## Density of states near the Fermi level among films that contain molybdenum

Using PBEsol in Quantum ESPRESSO 7.5, we calculate the density of states near the Fermi level of 11 films that contain molybdenum one by one until we find a density of states near the Fermi level of 0.45 states/eV per atom within 0.03 states/eV per atom.

The table below lists the mean nearest-neighbour distance for each candidate, taken from earlier calculations.

| candidate | crystal structure | film | mean nearest-neighbour distance (Å) |
|---|---|---|---|
| NbMoAs2(10-10) | P-3m1 | 14.4 Å | 2.516 |
| AlMoB(001) | Cmcm | 6.2 Å | 2.150 |
| Fe2CoMo(110) | – | 8 Å, Mo at the surface | 2.429 |
| HfMoSi(001) | Pnma | 4.1 Å | 2.569 |
| TiCuMo2(010) | – | 9 Å, Cu at the surface | 2.544 |
| NbMoN2(11-20) | P-6m2 | 5.9 Å | 2.064 |
| V2Cr3Mo5(010) | – | 11 Å, V at the surface | 2.547 |
| TaMo(100) | Cmmm | 11.2 Å | 2.677 |
| WMo(100) | Cmmm | 9.4 Å | 2.638 |
| TaWMo(010) | Fmm2 | 4.5 Å | 2.599 |
| Ti2AlMo(110) | Heusler | 8.9 Å | 2.642 |

Among films that contain molybdenum, a larger mean nearest-neighbour distance has so far mostly gone with a higher density of states near the Fermi level. This guides the choice of the next candidate.

The first calculation, for TaMo(100), gives 1.16 states/eV per atom. The value exceeds the target, so AlMoB(001), with a smaller mean nearest-neighbour distance of 2.150 Å, comes next and gives 0.67 states/eV per atom. That is too high, so the next candidate has a smaller mean nearest-neighbour distance: NbMoN2(11-20), with 2.064 Å. It gives 0.46 states/eV per atom. This crystal matches the target of 0.45 states/eV per atom, and the search ends after three runs.